For InAs (wurtzite), we search for the thickness of a film with (11-20) faces that gives an ionisation energy of 5.80 eV within 0.02 eV, calculating each setting with HSEsol in VASP 6.6.1. Before the calculations, all structures were relaxed with a different method, r2SCAN. Keep in mind that calculations are available only at 4.3, 6.4, 8.6 and 10.7 Å, so the answer has to be one of these settings.

The calculation at 10.7 Å comes out at 5.47 eV. A value that is too low at an extreme setting leaves only one direction open. Accordingly, 8.6 Å was examined next, and it gave 5.55 eV. We moved in the right direction but fell short, so the next run is at 4.3 Å, further on. It gives 5.80 eV. The result lies within the tolerance, and we are done.